# Searching among crystals of space group Pm for a given mean nearest-neighbour distance

Here we search 13 crystals of space group Pm for a mean nearest-neighbour distance of 2.3606 Å, allowing 0.0300 Å either way. Every calculation is a PET-OMat-S run in UPET, made for one candidate before moving on. The mean atomic mass of each candidate is already known and is given in the table below.

```
candidate     mean atomic mass (u)
Ti3PtSi4                     56.38
Pt4RuMoSi6                   95.49
WSiO5                        41.70
Na2Li2ScNbN4                 25.38
Ni3PdSi3Ge                   54.92
Zn2Pb2Se3S                  101.77
In3Ni3Sn2                    94.74
Zr3HfSi4                     70.56
GaIn2BN4                     45.78
GaIn2TlSb4                  123.85
BaCaTi2O6                    36.91
HfV2WSi4                     72.07
In3P2N                       70.07
```

Among crystals of space group Pm, a higher mean atomic mass has mostly gone with a larger mean nearest-neighbour distance in earlier results, and this guides which candidate to try. Take GaIn2TlSb4 first. Its calculated mean nearest-neighbour distance is 2.7961 Å. Since the value is too high, we choose In3Ni3Sn2, with a lower mean atomic mass of 94.74 u, and obtain 2.6416 Å. A linear estimate from the last two results points to a mean atomic mass of roughly 41.80 u. Among those not yet tried, WSiO5 lies nearest with 41.70 u, and we obtain 1.7540 Å. Drawing a straight line through the two most recent results, we expect the target near a mean atomic mass of 77.95 u. The closest remaining candidate is HfV2WSi4, at 72.07 u, which yields 2.4905 Å. From a linear estimate, a mean atomic mass of about 66.71 u should hit the target. Of the remaining crystals, In3P2N is closest at 70.07 u, and its result is 2.3504 Å. This crystal is therefore the one we wanted, found after five runs.